Using PBE in ABINIT, I searched for the biaxial strain in its plane at which the calculated band gap of MoSe2 (single layer) equals 1.396 eV to within 0.010 eV. Calculations can be carried out only at the following settings: -1, -0.5, 0, +0.5 and +1 %.

I began at +1 % and obtained 1.356 eV.

My first run, at an end of the range of settings, fell short of the target. With every remaining setting on one side of it, I continued with +0.5 % and obtained 1.403 eV.

With this value inside the tolerance, I stopped the search after two runs in total.

Interpolating between the runs, exactly 1.396 eV would be reached at about +0.574 %.